# Searching crystals of the Cu3Au type for a wanted Young's modulus

The goal is a Young's modulus of 86.0 GPa, within 7.0 GPa. The candidates are 10 crystals of the Cu3Au type. We calculate them one after the other with PBE, using VASP. The table below shows the mean nearest-neighbour distance for each candidate. These values come from earlier calculations.

<table>
<tr><th>candidate</th><th>mean nearest-neighbour distance (Å)</th></tr>
<tr><td>Ag3Ru</td><td>2.87</td></tr>
<tr><td>YTl3</td><td>3.38</td></tr>
<tr><td>Mg3In</td><td>3.18</td></tr>
<tr><td>CoAu3</td><td>2.87</td></tr>
<tr><td>GdTl3</td><td>3.40</td></tr>
<tr><td>CoCu3</td><td>2.55</td></tr>
<tr><td>CuPt3</td><td>2.75</td></tr>
<tr><td>CoAg3</td><td>2.86</td></tr>
<tr><td>NiPt3</td><td>2.74</td></tr>
<tr><td>TiNi3</td><td>2.55</td></tr>
</table>

Which candidate comes next? For crystals of the Cu3Au type, earlier results help. A larger mean nearest-neighbour distance there mostly means a lower Young's modulus. The first candidate is GdTl3. The calculation gives 43.7 GPa. The value is below the target. So the next crystal should have a smaller mean nearest-neighbour distance. Mg3In has 3.18 Å, and it gives 48.6 GPa. Too low. We move to a smaller mean nearest-neighbour distance and choose Ag3Ru, whose mean nearest-neighbour distance is 2.87 Å. The result is 81.4 GPa. This matches the target of 86.0 GPa. The search ends here.